The aim is to find the pressure at which Mg2C3 (Pnnm) attains a median optical transition energy of 4.74 eV (tolerance 0.01 eV). Calculations with PBEsol in VASP are used to answer this. The runs were restricted to 0, 3, 6 and 12 GPa, and no other settings can be evaluated.

The search begins at 0 GPa, which gives 4.62 eV. An extreme setting was used for the first run, and the resulting value fell short of the target. The remaining settings all lie on one side of it. Of these, 6 GPa came next and gave 4.69 eV.

From the last two runs, a linear estimate puts the target at approximately 10.3 GPa. The nearest setting that can be used is 12 GPa, which gives 4.74 eV. With this result inside the tolerance, the search stops.